Searching crystals that contain barium for a chosen minimum direct gap

We searched 8 crystals that contain barium for one with a minimum direct gap of 1.12 eV, within 0.07 eV, computing the minimum direct gap of each candidate in turn with PBE+D3(BJ) in Quantum ESPRESSO. Each structure was first relaxed with PBEsol, and these calculations started from the result.

Below, each candidate is shown with its known mean atomic mass.

| candidate | structure | mean atomic mass (u) |
|---|---|---|
| Ba6SiGeO10 | I-42m | 60.26 |
| BaCa2S3 | P-3m1 | 52.28 |
| Ba2Na2H3F3 | P-4m2 | 38.07 |
| Ba6SiSnO10 | I-42m | 62.82 |
| BaSrO4 | Pmn2_1 | 48.16 |
| Ba2PCl | R-3m | 85.27 |
| Ba2CaB2O6 | C2/m | 39.30 |
| BaS | rock salt | 84.70 |

Earlier results for crystals that contain barium show that those with a higher mean atomic mass mostly have a smaller minimum direct gap, which guides the choice among these candidates.

The search began with Ba2CaB2O6, with a result of 4.29 eV. The result exceeds the target, so the next choice was Ba2PCl, with its higher mean atomic mass of 85.27 u. It gives 1.13 eV. This is within the tolerance, so the crystal sought has been found after two runs.